A target volume per atom among crystals that contain platinum

Here the task is to find, among 12 crystals that contain platinum, a crystal whose volume per atom is 13.663 Å³, with a tolerance of 0.200 Å³. Each candidate is calculated separately with vdW-DF-cx, running VASP 6.6.1. The table below lists the mean atomic mass of each candidate, which is already known.

```
candidate             mean atomic mass (u)
MnCo3Ni3Pt (P-4m2)                      75
CoNiPtRu (Pmmm)                        103
FeCo3Ni3Pt (P-4m2)                      75
Pt3Rh (Cu3Au type)                     172
Co3Ni3PtW (P-4m2)                       91
CuPt (R-3m)                            129
Al2Pt (antifluorite)                    83
CoPtO2 (R-3m)                           72
PtSe2 (CdI2 type)                      118
NbPt2 (Immm)                           161
NiPtRhRu (Pmmm)                        114
NiPdPtRu (Pmmm)                        115
```

I rely on a pattern seen earlier for crystals that contain platinum: those with a higher mean atomic mass mostly show a larger volume per atom. The first candidate is MnCo3Ni3Pt. It gives 11.246 Å³. Too low, then. I move to CoNiPtRu, whose mean atomic mass is higher at 103 u, and get 12.423 Å³. From a linear estimate based on the last two results, the target should lie near a mean atomic mass of 132 u. The closest remaining candidate is CuPt (129 u). It gives 13.546 Å³. This is near enough to 13.663 Å³, and I take this crystal as the one sought.